### Which strain along [010] under uniaxial stress gives the target density for ThO2 (Pnma)

I searched for the strain along [010] under uniaxial stress that gave ThO2 (Pnma) a density of 10.750 g/cm³ within 0.010 g/cm³, calculating each setting with r2SCAN in the unnamed code. I was limited to runs at -2, -1, 0, +1 and +2 %, so no intermediate settings were tried.

At 0 %, the first result was 10.645 g/cm³. Since stretching a crystal usually lowers its density and the current value was too low, the next run went to -1 %. That run gave 10.696 g/cm³. A linear estimate from the previous two points gave about -2.1 %. I ran the nearest available setting, -2 %, which gave 10.747 g/cm³. That was within the tolerance of the target, so the search stopped there.